The aim of this search is the strain along [111] under uniaxial stress that brings the volume per atom of SrO (rock salt) to 17.06 Å³ within 0.01 Å³. All runs use r2SCAN+D4 in the unnamed code. Runs are possible only at -2.4, -1.6, -0.8 and 0 %, so the answer has to come from these settings.

My first calculation was at -2.4 %. The result is 16.86 Å³.
The value so far was too low. Since stretching a crystal usually gives it more volume, I moved to -1.6 %, on the side this points to, and obtained 16.93 Å³.
On a linear estimate through the last two runs, the target lies at about -0.11 %. I used 0 %, the nearest available, and obtained 17.06 Å³.
Since this is within the tolerance, no further runs were needed.